## ZnIn2Se4 (I-42m): share of Se replaced by Te needed for a chosen volume per atom

Goal: find the share of Se replaced by Te at which the volume per atom of ZnIn2Se4 (I-42m) reaches 35.377 Å³, within 0.300 Å³. Calculations with PET-OMat-S in UPET 0.3.1 answer this. Possible settings: 0, 25, 50, 75 and 100 % only.

Run one is at 50 % and gives 32.013 Å³. The value is below the target. A single run says nothing about direction, so 100 % is tried as well and gives 35.427 Å³. The search ends with this run, as the result lies within the tolerance.